### Finding a wanted formation energy among crystals that contain magnesium

Using PBEsol in VASP, I calculate the formation energy of one candidate at a time until one of 13 crystals that contain magnesium reaches -2.724 eV/atom, within 0.100 eV/atom. Earlier calculations give the volume per atom of each candidate, listed in the table below.

| candidate | volume per atom (Å³) |
|---|---|
| Ca2MgCd3Sb4 (Cm) | 27.9 |
| Ca2MgSO6 (Fm-3m) | 9.8 |
| MgTaVO6 (Cm) | 11.6 |
| MgZn3CdSe5 (R3m) | 24.3 |
| La2Mg5Cd3 (C222) | 25.4 |
| MgSiO3 (Cmcm) | 8.2 |
| MgZrHf2 (Pmm2) | 21.5 |
| Mg4Au3Rh (Im-3m) | 16.5 |
| Y2Mg3Ag5 (Amm2) | 21.6 |
| Mg5SeS4 (Imm2) | 23.2 |
| MgHfN2 (I4_1/amd) | 11.0 |
| Mg2MoBrN2 (P-6m2) | 13.8 |
| NaMgCuTe2 (P-4m2) | 27.2 |

Among crystals that contain magnesium, a larger volume per atom mostly goes with a higher formation energy, as earlier results show. This tells me which candidate to try. The first candidate is Mg4Au3Rh. Its formation energy comes out as -0.561 eV/atom. The result lies above the target. Next I take MgSiO3, with a smaller volume per atom of 8.2 Å³, and obtain -2.743 eV/atom. That matches the target of -2.724 eV/atom, and I stop after two runs.